We want to find, among 13 crystals that contain niobium, one with a minimum direct gap of 2.448 eV give or take 0.080 eV. Each candidate is calculated in turn using GPAW with LDA. The geometries going into these calculations come from a prior relaxation with PBE. We already have the mean atomic mass of all candidates. Here it is:

```
candidate              mean atomic mass (u)
Ba2NbSbO6 (Amm2)                         59
NbAlSi2O8 (I-4m2)                        25
ScNbSi2O8 (I-4m2)                        27
Nb2S5 (Pbam)                             49
HfNb2GeO8 (Cm)                           47
Li2NbSbO6 (R3)                           32
TaNbO5 (P2/m)                            51
TaNbO5 (Pm)                              51
YNbSi2O8 (I-4m2)                         30
Nb2O5 (Pbam)                             38
NbFeSb (half-Heusler)                    90
K3Ta2NbO9 (P-3m1)                        48
Li2TaNbO6 (P4/m)                         38
```

Previous results for crystals that contain niobium show minimum direct gap mostly decreasing as mean atomic mass increases, so the candidates are chosen with that in mind.

1. To begin, we calculate YNbSi2O8 and obtain 2.655 eV.
2. Too high, so we pick a candidate with a higher mean atomic mass. Li2NbSbO6 has 32 u and gives 2.876 eV.
3. The rule of thumb did not hold for Li2NbSbO6, whose result moved away from the target. So mean atomic mass alone does not decide it. We need to come down, so we try Nb2O5, whose mean atomic mass of 38 u is higher. The calculation gives 2.479 eV.

This crystal meets the target within the tolerance. The search took three runs in total.